The goal is to find the share of P replaced by As at which the lattice parameter c of Al3In2P5 (Imm2) comes to 5.777 Å, give or take 0.010 Å. The tool for this is MACE-MPA-0, run in MACE 0.3.16. Runs were possible at a fixed set of values, namely 0, 40, 60, 80 and 100 %.

At 0 %, the first calculation yields 5.678 Å. Starting at one end of the range gave a value below the target. The search can now only go in one direction. It continues with 40 %. The result there is 5.737 Å. Following a straight line through the last two points leads to about 67 %. The nearest setting on offer is 60 %, and it yields 5.782 Å. The value falls within the tolerance. With three runs, the search is complete.